# Screening crystals that contain aluminium by quasiparticle mass enhancement

We have 16 crystals that contain aluminium. We want one whose quasiparticle mass enhancement is 1.046, give or take 0.060. Candidates are calculated one by one with PBEsol+DMFT in w2dynamics. The structures were relaxed beforehand with PBEsol. The DMFT results are for the paramagnetic state at 600 K.

Earlier calculations give the maximum instantaneous d-shell moment of each candidate. They are listed below.

```
candidate    structure  max. instantaneous moment of a d shell (μB)
Nb2AlN            R-3m                                          1.7
Al3Fe4Ni          Cmmm                                          1.8
Al3Co4          I4/mmm                                          1.5
Al3Ni4          I4/mmm                                          1.0
Zr3Al3Ag2Pd      P-62m                                          0.8
MnAl2Si       P6_3/mmc                                          1.8
V2AlFe3         P4/mmm                                          1.8
Ti2Al5Co        P4/mmm                                          1.6
AlCoNiIr          Pmmm                                          1.6
TiAl10W           P312                                          1.7
V2Zn3Al3          C222                                          2.3
Al2PtRu         P4/mmm                                          1.4
NbAlN2            P3m1                                          1.6
MnAl2           P4/mmm                                          2.2
Al5Co4Pt        P4/mmm                                          1.3
AlGaFe3           R-3m                                          2.1
```

Earlier results for crystals that contain aluminium show a pattern. Those with a larger maximum instantaneous d-shell moment mostly have a larger quasiparticle mass enhancement. This guides our choice. The first candidate is V2AlFe3. Its quasiparticle mass enhancement comes out at 1.676. The result is above the target. We move to Al2PtRu, with a smaller maximum instantaneous d-shell moment of 1.4 μB. Its result is 1.062. That is the crystal we wanted. It took two runs.